## Dependence of the volume per atom of TiNi4SiO8 (F-43m) on strain along [001] under uniaxial stress

Calculations with SevenNet-l3i5, performed in SevenNet 0.13.0, are used to determine the strain along [001] under uniaxial stress at which TiNi4SiO8 (F-43m) attains a volume per atom of 10.095 Å³, within 0.004 Å³. No settings other than -0.8, 0, +0.8 and +1.6 % are accessible to calculation.

The initial run is made at 0 % and gives 10.122 Å³. At this stage the result was too high. It is known that stretching a crystal usually gives it more volume. Accordingly, the search moved to -0.8 %, where the calculated value was 10.093 Å³. The target of 10.095 Å³ is reached at -0.8 %, with a value of 10.093 Å³. This completes the search after two runs. An interpolation between the runs gives about -0.745 % for exactly 10.095 Å³.